To find the strain along [110] under uniaxial stress at which LaAlO3 (cubic perovskite) has a volume per atom of 10.96 Å³ (within 0.01 Å³), I ran a series of r2SCAN calculations with VASP 6.6.1. Keep in mind that the available settings are limited to 0, +1, +2 and +3 %.

At 0 %, the first result is 10.83 Å³.

The value so far is too low, and since stretching a crystal usually gives it more volume, the next setting to try is +1 %, which gives 10.90 Å³.

A straight line through the last two runs reaches the target at about +1.9 %. The nearest available setting is +2 %, which gives 10.96 Å³.

The result is within the tolerance, which ends the search after three runs.

Here is the full list of runs, in the same order as I went through them above.

```
strain (%)  volume per atom (Å³)
0                          10.83
1                          10.90
2                          10.96
```